Using MACE-MPA-0 in MACE, we look for the biaxial strain in the (001) plane at which YAlO3 (Imma) has an in-plane stress of −3.157 GPa, give or take 0.700 GPa. The settings we can compute are limited to -2, -1, +1 and +2 %.

Our first run is at −2 % and gives −7.594 GPa. So far the result is too low. We know that more stretching needs more tensile stress, and that points the search toward +1 %. The run with +1 % gave 3.233 GPa. Following a straight line through the last two runs, the target falls at about −0.8 %. So the next run is at −1 %, the nearest available setting, giving −3.604 GPa. That falls within the tolerance, which finishes the search after three runs.